The question addressed here is the strain along [100] under uniaxial stress needed for the volume per atom of MnCu2 (Pnma) to reach 12.72 Å³ within 0.01 Å³. It is answered by PBE calculations run in GPAW. Calculations are available only at 0, +1.5, +3 and +4.5 %.

The search starts at 0 %, where the result is 12.58 Å³. So far the value is too low. It is known that stretching a crystal usually gives it more volume. The next run accordingly used +3 % and obtained 12.69 Å³. A linear estimate from the last two runs places the target near +3.8 %. The closest setting that can be used is +4.5 %, and it yields 12.72 Å³. The value falls within the tolerance, which ends the search after three runs.